# The pressure at which LaGa2BiO6 (P4/mmm) reaches a target change in volume per atom

We want to find the pressure at which the change in volume per atom of LaGa2BiO6 (P4/mmm) reaches -5.862 %, within 0.200 %. We answer this with calculations using PBE in VASP 6.6.1. The runs are limited to 3, 6, 9 and 12 GPa.

The first run is at 3 GPa. It gives -1.660 %. The search started at one end of the range, and the result was too high. That leaves only the settings on one side. I chose 9 GPa for the next run. The result was -4.582 %. Fitting a straight line to the last two runs, we expect the target at about 11.6 GPa. We run at 12 GPa, as close as we can get. The result is -5.883 %. This is within the tolerance, and the search is finished.